It is to be determined at which share of Ga replaced by Al a volume per atom of 13.689 Å³ ± 0.009 Å³ is obtained for GaPO4 (P3_121). PBE calculations are run in VASP 6.6.1 for this. Runs may be carried out at 0, 33.3, 66.7 and 100 %, and at no other settings.

At 100 %, a value of 13.769 Å³ is found in the first run. Too high a value was returned by the first run, made at an extreme setting. This left settings on a single side, of which 33.3 % was taken next. It gave 13.630 Å³. The last two runs are joined by a straight line, which meets the target at about 62 %. The nearest setting, 66.7 %, gives 13.684 Å³. This result is accepted, as it falls within the tolerance of the target. The search required three runs.